Target for ZnSb (Pbca): a volume per atom of 21.861 Å³, within 0.100 Å³. I vary the pressure and calculate each setting with PBEsol in VASP. Runs are possible at 0, 2, 4, 6 and 8 GPa only, so I have to work with those points.

I start at 0 GPa, which gives 23.802 Å³. The value so far is too high. Since pressure lowers the volume per atom, I moved to 4 GPa, which gives 22.398 Å³. Taking the last two points as a straight line puts the target at roughly 5.5 GPa, so I go to 6 GPa, the nearest setting. It gives 21.814 Å³. Close enough to 21.861 Å³. I stop the search after three runs.

Below is each run from the steps above, kept in the order I carried them out.

```
pressure (GPa)  volume per atom (Å³)
0                             23.802
4                             22.398
6                             21.814
```